**Which of the crystals that contain selenium has the wanted mean nearest-neighbour distance**

Here I look among 14 crystals that contain selenium for one with a mean nearest-neighbour distance of 2.5855 Å within 0.0200 Å, calculating each candidate in turn with PET-OMat-S in UPET.

Below is the mean atomic mass of every candidate, known before the search.

```
candidate           mean atomic mass (u)
HfSe2 (Pca2_1)                    112.14
NaInSe2 (R-3m)                     73.94
Zn3CdSe2S2 (Pm)                    66.33
Zn4Be2Te2Se3S (Cm)                 66.98
ZnCd4Te4Se (R3m)                  110.44
Hg2SeS (Pmn2_1)                   128.05
MnCdSe2 (P3m1)                     81.32
ZnCd4Se5 (I-4m2)                   90.99
CdSnSeS (R-3m)                     85.54
La2AlFeSe6 (Fm-3m)                 83.45
InCuSe2 (C2/m)                     84.08
Mg2Zn4SeS5 (P3m1)                  45.78
AlTlSeS (R3m)                      85.60
CdPbSeS (Cm)                      107.66
```

I choose using a trend from earlier results for crystals that contain selenium: where the mean atomic mass is higher, the mean nearest-neighbour distance is mostly larger as well.

I start with La2AlFeSe6, whose mean nearest-neighbour distance comes out as 2.6173 Å.

The result is above the target. Next I try MnCdSe2, whose mean atomic mass is lower (81.32 u), and obtain 2.5841 Å.

With 2.5841 Å, MnCdSe2 is close enough to 2.5855 Å. The search took two runs.